# The Fermi velocity of crystals that contain sulfur: a targeted search

Which of 8 crystals that contain sulfur has a Fermi velocity of 5.1 ×10⁵ m/s, within 0.1 ×10⁵ m/s? We answer this by calculating one candidate at a time with TPSS in VASP 6.6.1. Before these calculations, all structures were relaxed with PBEsol.

Each candidate is listed below with its mean atomic mass, which is known in advance.

```
candidate       mean atomic mass (u)
Hg2TeS (R-3m)                 140.21
MnCoS2 (R-3m)                  44.50
PdPtS2 (P-3m1)                 91.41
Mn2SeS (P3m1)                  55.23
VCuSeS (Pmm2)                  56.38
TaVS2 (R-3m)                   74.00
CuPtS2 (P-3m1)                 80.69
Cd2TeS (R-3m)                  96.12
```

To guide the choice, we rely on a trend seen in earlier results for crystals that contain sulfur: where the mean atomic mass is higher, the Fermi velocity is mostly higher as well.

The first calculation, for TaVS2, gives 3.4 ×10⁵ m/s.

The result is below the target. We therefore choose a candidate with a higher mean atomic mass, namely Cd2TeS (96.12 u), and obtain 5.2 ×10⁵ m/s.

This crystal is therefore the one we were looking for, and the search ends after two runs.